### Selection of crystals that contain tin by band gap

Which of 13 crystals that contain tin has a band gap of 2.320 eV, within 0.090 eV? The band gap is calculated for one candidate at a time with HSE06 in VASP. The crystal structures had been relaxed with rev-vdW-DF2 before these calculations. Each candidate is listed below with its mean atomic mass, which is already known.

| candidate | mean atomic mass (u) |
|---|---|
| ZrMoSn2Se4S4 (P3m1) | 72.39 |
| TiSn4Se2S8 (P3m1) | 62.48 |
| SnO (Cmc2_1) | 67.35 |
| ZrSn4Se2S8 (P3m1) | 65.37 |
| SnO (Pmn2_1) | 67.35 |
| GeSnO2 (P4/nmm) | 55.83 |
| GeSnO2 (Cmc2_1) | 55.83 |
| SrSnCO (P3m1) | 58.59 |
| ZnSnS2 (R-3m) | 62.05 |
| Ge2Sn2TeSeS2 (Pm) | 81.67 |
| MoSnSe4 (P2/m) | 88.42 |
| CuSn2SbF8 (P4mm) | 47.89 |
| Ge3SnSe4 (Pm) | 81.56 |

Earlier results for crystals that contain tin show that a higher mean atomic mass mostly goes with a smaller band gap. This guides the choice of candidates.

ZrSn4Se2S8 is calculated first. It gives 1.294 eV. This is too low. A crystal with a lower mean atomic mass is next: GeSnO2 (Cmc2_1), with 55.83 u. It gives 2.281 eV. The crystal meets the target. No further candidates are needed.